### The effective electron mass of crystals of four elements: locating a match

We look for a crystal with an effective electron mass of 0.958 mₑ within 0.030 mₑ among 14 crystals of four elements. Each candidate gets its own AM05 calculation in SIESTA 5.4.2. All structures were relaxed with PBEsol before these calculations.

For each candidate, the table gives the minimum direct gap known from earlier calculations.

| candidate | structure | minimum direct gap (eV) |
|---|---|---|
| SrHfAl2O6 | Imm2 | 4.007 |
| GaIn2BAs4 | I-4 | 0.636 |
| Cs3BiSbBr9 | P3m1 | 2.112 |
| YScAl2N4 | Pmmm | 0.591 |
| Ba2CaTi3O9 | Cmmm | 1.935 |
| YAl2GaN4 | Pmmm | 1.974 |
| TiSn2Pb3O9 | Pm | 1.792 |
| YAl2GaN4 | Cm | 2.720 |
| SrCaZr2O6 | Fm-3m | 3.214 |
| Mg4TeSe2S | P3m1 | 1.560 |
| YSc2InN4 | Pmm2 | 0.622 |
| Sr2ScNbO6 | P4/mmm | 0.865 |
| Mg2SiSnO6 | Cc | 2.266 |
| AlGa2InO6 | R3 | 2.825 |

To choose candidates, we use a trend from earlier results: among crystals of four elements, a larger minimum direct gap mostly comes with a larger effective electron mass.

First we compute YAl2GaN4 (Pmmm) and find an effective electron mass of 0.339 mₑ. That is too low, so we take a crystal with a larger minimum direct gap: SrCaZr2O6, with 3.214 eV. It gives 0.483 mₑ. We need a larger minimum direct gap and take SrHfAl2O6, with 4.007 eV. It returns 1.116 mₑ. The results so far and the search rule put the minimum direct gap of the wanted crystal between 3.214 eV and 4.007 eV. No untried candidate falls in that range, so the search ends without a match. The closest result belongs to SrHfAl2O6, with 1.116 mₑ.